This search asks which of 11 point defects in crystals that contain aluminium reaches a maximum gap near the Fermi level of 1.50 eV, with a tolerance of 0.09 eV. The calculations use PBEsol in VASP and treat the candidates one by one. The change in volume per atom of each candidate is already known from earlier calculations, and the table below lists it.

```
candidate  crystal structure                                                                defect  change in volume (%)
Al2SiO5                  P-1                                             V-doped, cell of 32 atoms                  1.88
Sc2AlN3                P-3m1                                            Cd-doped, cell of 24 atoms                  3.85
InAlSb2                P-4m2  Ga-doped, −2.25% biaxial strain in the (001) plane, cell of 32 atoms                 -0.07
AlGa2As2P                 Pm                                            Be-doped, cell of 24 atoms                 -2.53
AlGaO3                  C2/m                                                              5.56% Cl                  6.30
Al2CdSe4                 I-4                                            Bi-doped, cell of 35 atoms                  2.70
AlB5N6                    R3                                            Si-doped, cell of 48 atoms                  4.18
YSc3Al2N6                 Cm                                                               5.56% C                  1.18
Sc3Al2N5                R-3m                                            Sn-doped, cell of 40 atoms                  1.79
AlCdAsSe                 R3m                                            Hg-doped, cell of 28 atoms                  1.53
AlInAsP                 P3m1                                            Si-doped, cell of 36 atoms                  0.14
```

We can let earlier results guide the search. Among point defects in crystals that contain aluminium, those with a larger change in volume per atom have mostly also shown a larger maximum gap near the Fermi level.

A first calculation for Sn-doped Sc3Al2N5 gives 0.50 eV.

Since the result is too low, the next candidate should have a larger change in volume per atom. Si-doped AlB5N6, at 4.18 %, gives 2.26 eV.

Estimate by straight line: change in volume per atom ≈ 3.15 %. Next Bi-doped Al2CdSe4 (2.70 %): 1.53 eV.

This crystal therefore meets the target of 1.50 eV within the tolerance, and the search stops after three runs.